At which biaxial strain in the (001) plane does Cu3AuSn4 (P2/m) have a mean nearest-neighbour distance of 2.678 Å, within 0.001 Å? The calculations below, done with MACE-MPA-0 in MACE 0.3.16, answer this. Runs are possible only at 0, +0.5, +1 and +1.5 %.

At 0 %, the first run gives 2.663 Å. The value so far is too low. Since stretching a crystal usually moves its atoms apart, the next run was +1 %, which gave 2.678 Å. This meets the target of 2.678 Å within the tolerance, and the search stops after two runs.